Finding the biaxial strain in the (0001) plane that gives Hf3Se5S (R3) a chosen effective electron mass

Suppose we need the effective electron mass of Hf3Se5S (R3) to be 0.462 mₑ, within 0.004 mₑ. We find the biaxial strain in the (0001) plane that achieves this by calculating with SCAN in GPAW at one setting after another. Before these calculations, the structures had been relaxed with another method, r2SCAN+D3(BJ). Runs were not possible at arbitrary settings. We could use -1, -0.5, 0, +0.5 and +1 % and no others.

At 0 %, the starting point, the calculation yields 0.503 mₑ. The value is too high so far. Since one result says nothing about the direction, we try a second setting, -0.5 %, and obtain 0.480 mₑ.

A straight line through the last two runs reaches the target at about -0.89 %. The nearest available setting is -1 %, which gives 0.463 mₑ. This meets the target within the tolerance, and the search stops here. All together, three runs were made.